**Screening crystals of three elements by minimum direct gap**

Which of 9 crystals of three elements has a minimum direct gap of 0.50 eV, within 0.03 eV? We calculate the minimum direct gap one candidate at a time with LDA in FLEUR MaX-R8.1. All structures were relaxed with HSE06+D3 before these calculations. Each candidate comes with a known mean atomic mass, listed below.

\begin{tabular}{lr}
\hline
candidate & mean atomic mass (u) \\
\hline
Mg2Al2Se5 (P-3m1) & 55.27 \\
Bi4Sb2Se3 (P-3m1) & 146.26 \\
Bi4As2Se3 (P-3m1) & 135.85 \\
Bi4P2Se3 (P-3m1) & 126.09 \\
Zr3SeS5 (R3) & 56.99 \\
Cu2GeCl6 (R-3) & 45.82 \\
Ca2Al2Se5 (P-3m1) & 58.78 \\
Bi2Te2Se (R-3m) & 150.43 \\
Zn2Al2Se5 (P-3m1) & 64.40 \\
\hline
\end{tabular}

Earlier results for crystals of three elements show that those with a higher mean atomic mass mostly have a smaller minimum direct gap. We use this to guide the choice. We start with Zr3SeS5, which gives 1.21 eV. We need a higher mean atomic mass and take Bi4Sb2Se3, with 146.26 u. It returns 0.49 eV. This meets the target 0.50 eV, so this crystal is the one we look for. The search ends after two runs.